**Biaxial strain in the (001) plane and the strain normal to the plane of W2MoSi6 (C2/m)**

The question addressed here is at which biaxial strain in the (001) plane the strain normal to the plane of W2MoSi6 (C2/m) comes to -0.58 %, allowing a deviation of 0.06 %. Calculations with MACE-MPA-0, run in MACE 0.3.16, are used to answer it. Calculations in this data set can be run only at -1, -0.5, +0.5 and +1 %, and no intermediate settings are available.

A first calculation at -0.5 % returns 0.30 %. The result up to here was too high. Given that a crystal that is stretched in a plane usually gets thinner across it, the appropriate next setting was +0.5 %, and it gave -0.30 %. A linear estimate from the last two runs places the target near +0.97 %, so the next run is made at the nearest available setting, +1 %. It yields -0.58 %. As this lies within the tolerance of the target, the search ended at this point.